To find which of 9 crystals of space group P3m1 that contain lead has a lattice parameter a of 4.224 Å within 0.020 Å, I calculated the candidates one by one using VASP 6.6.1 at the rSCAN level. The mean atomic mass of each candidate is already known and is listed below.

| candidate | mean atomic mass (u) |
|---|---|
| CdPbS2 | 96 |
| Ge3Pb | 106 |
| CdPbTe2 | 144 |
| La2Au2GePb | 159 |
| CdPbSe2 | 119 |
| Si4Sn5Pb7 | 135 |
| Ge3Sn2Pb7 | 159 |
| Si5Ge3PbC3 | 50 |
| SiSn2Pb5 | 163 |

Among crystals of space group P3m1 that contain lead, a higher mean atomic mass has mostly gone with a larger lattice parameter a in earlier results. This guided the choice of candidates. I began with CdPbSe2, which gave 4.362 Å. The value was too high. Ge3Pb has a lower mean atomic mass (106 u) and gave 4.231 Å. With this result inside the tolerance, this crystal is the one sought, found after two runs.